Among 10 sheets that contain sulfur, one with an electron affinity of 3.59 eV (tolerance 0.07 eV) is sought. Each candidate is calculated separately, r2SCAN+rVV10 in VASP 6.6.1. The crystal structures had been relaxed with PBE+D3(BJ) before these calculations.

Earlier calculations give the band gap of each candidate:

```
candidate                         form  band gap (eV)
ZnPS3                         2 layers            2.7
InS             turned 180°, S over In            1.9
HfSn2S6                       2 layers            1.3
HfSeS                         3 layers            0.9
As2S3                         2 layers            2.0
PtS2                          3 layers            0.7
TiSn2S6                   single layer            0.9
HfS2                          5 layers            1.3
ZrS2       parallel, S over a deeper S            1.3
SnS2                parallel, S over S            1.8
```

The choice of candidates follows a trend seen earlier for sheets that contain sulfur. Those with a larger band gap mostly have a smaller electron affinity.

1. The first candidate is InS. Its electron affinity comes out as 4.55 eV.
2. Too high. ZnPS3, whose band gap is 2.7 eV, is larger in band gap and gives 3.63 eV.

This crystal matches the target within the tolerance, which ends the search after two runs.